Among 13 crystals of space group R3, one with a volume per atom of 6.57 Å³ (tolerance 0.20 Å³) is sought. The volume per atom is calculated candidate by candidate using PBEsol in VASP 6.6.1.

The candidates are listed below with their mean atomic mass, which is already known.

| candidate | mean atomic mass (u) |
|---|---|
| TiFe2PbO6 | 46.3 |
| Si5Ge7 | 54.1 |
| Li2HfTeO6 | 41.6 |
| LaScFeBiO6 | 54.5 |
| AlB5N6 | 13.8 |
| Fe3SeO6 | 34.2 |
| Al3Pd4Ge | 72.4 |
| MnNiBi2O6 | 62.8 |
| Ni3TeO6 | 40.0 |
| La5ScO9 | 58.9 |
| YScO3 | 36.4 |
| Ti2MnCuO6 | 31.0 |
| CdCuSiGeO6 | 37.3 |

Among crystals of space group R3, a higher mean atomic mass has mostly gone with a larger volume per atom in earlier results. The search uses this to pick the next candidate.

The first calculation, for LaScFeBiO6, gives a volume per atom of 12.78 Å³.

As the result is too high, the search moves to a lower mean atomic mass, choosing Fe3SeO6 (34.2 u). This gives 10.62 Å³.

The result exceeds the target, so a crystal with a lower mean atomic mass is needed. AlB5N6, with 13.8 u, gives 6.58 Å³.

The search is complete after three runs, as this is the crystal sought.